**The formation energy of crystals that contain molybdenum: a screening for a specified value**

The question is which of 11 crystals that contain molybdenum has a formation energy of -1.03 eV/atom, within 0.08 eV/atom. The formation energy is calculated for one candidate at a time with PBEsol in ABINIT 10.8.3.

The table below lists the mean nearest-neighbour distance of each candidate, as obtained in earlier calculations.

| candidate | structure | mean nearest-neighbour distance (Å) |
|---|---|---|
| TiAlWMo | F-43m | 2.708 |
| Li2MoGeO6 | R-3 | 1.905 |
| AlRuMo2 | Heusler | 2.672 |
| MoAs | NiAs type | 2.538 |
| ZrMoN2 | P-6m2 | 2.178 |
| Al2MoO6 | P-31m | 1.898 |
| Ti3MoN4 | Pmmm | 2.095 |
| HfMoSi | P-62m | 2.607 |
| Al5AgWMo | P4/mmm | 2.717 |
| TaMo2 | I4/mmm | 2.731 |
| AlMo3 | Pm-3n | 2.534 |

Among crystals that contain molybdenum, earlier results indicate that a larger mean nearest-neighbour distance mostly goes with a higher formation energy. The search uses this as a guide. The search starts with Li2MoGeO6, for which the calculation gives -1.97 eV/atom. Since the value falls short of the target, the next candidate should have a larger mean nearest-neighbour distance. The calculation for ZrMoN2, whose mean nearest-neighbour distance is 2.178 Å, gives -1.07 eV/atom. This crystal is therefore the one sought, and the search ends here.